**Sheets that contain indium: selection by in-plane Young's modulus**

Calculations with PBEsol in the unnamed code, made for one candidate at a time, are used to identify which of 10 sheets that contain indium has an in-plane Young's modulus of 62 N/m, within 1 N/m. Values of the mean nearest-neighbour distance, taken from earlier calculations, are shown for every candidate in the table.

| candidate | mean nearest-neighbour distance (Å) |
|---|---|
| Ga2In2TeSe3 | 2.572 |
| GaIn3Se4 | 2.568 |
| Ga3In3TeSe2S3 | 2.507 |
| InS | 2.517 |
| GaInTe2 | 2.677 |
| InSbTe3 | 2.938 |
| Al4In2TeSe3S2 | 2.428 |
| InTe | 2.802 |
| GaInTeS | 2.564 |
| Ga3In3Te3Se2S | 2.578 |

Guided by earlier results for sheets that contain indium, in which a larger mean nearest-neighbour distance mostly came with a lower in-plane Young's modulus, the search picks its candidates accordingly.

The search starts with Ga3In3Te3Se2S, whose in-plane Young's modulus is found to be 51 N/m.

Since the result falls short of the target, the next candidate is Al4In2TeSe3S2, with a smaller mean nearest-neighbour distance of 2.428 Å. Its result is 62 N/m.

With this value inside the tolerance, the search is complete after two runs.